The task is to find, among 13 crystals of space group P4/mmm, one with an elastic constant C33 of 134.5 GPa within 20.0 GPa. Candidates are calculated one after another using PET-OMat-S in UPET. The table below lists the mean nearest-neighbour distance of every candidate, taken from earlier calculations.

```json
[
  {"candidate": "TaCrC2", "mean nearest-neighbour distance (Å)": 2.164},
  {"candidate": "TiVC2", "mean nearest-neighbour distance (Å)": 2.118},
  {"candidate": "Zn2CrFe", "mean nearest-neighbour distance (Å)": 2.591},
  {"candidate": "CoRuSi2", "mean nearest-neighbour distance (Å)": 2.458},
  {"candidate": "Ta6PdPt", "mean nearest-neighbour distance (Å)": 2.828},
  {"candidate": "MgPbS2", "mean nearest-neighbour distance (Å)": 2.848},
  {"candidate": "VRuN2", "mean nearest-neighbour distance (Å)": 2.086},
  {"candidate": "InPt5Pb", "mean nearest-neighbour distance (Å)": 2.840},
  {"candidate": "La2ZnRh", "mean nearest-neighbour distance (Å)": 3.153},
  {"candidate": "Sr2TiCrO6", "mean nearest-neighbour distance (Å)": 2.112},
  {"candidate": "K2TiWO6", "mean nearest-neighbour distance (Å)": 2.103},
  {"candidate": "AlCu2W", "mean nearest-neighbour distance (Å)": 2.573},
  {"candidate": "Fe5Ni2Pt3", "mean nearest-neighbour distance (Å)": 2.574}
]
```

To guide the choice, we rely on earlier results for crystals of space group P4/mmm: where the mean nearest-neighbour distance is larger, the elastic constant C33 is mostly lower.

1. The search begins with InPt5Pb, for which the result is 204.0 GPa.
2. The value lies above the target, and the next choice is therefore MgPbS2, with a larger mean nearest-neighbour distance of 2.848 Å. Its result is 135.8 GPa.

The target of 134.5 GPa is met within the tolerance, so this is the crystal we wanted.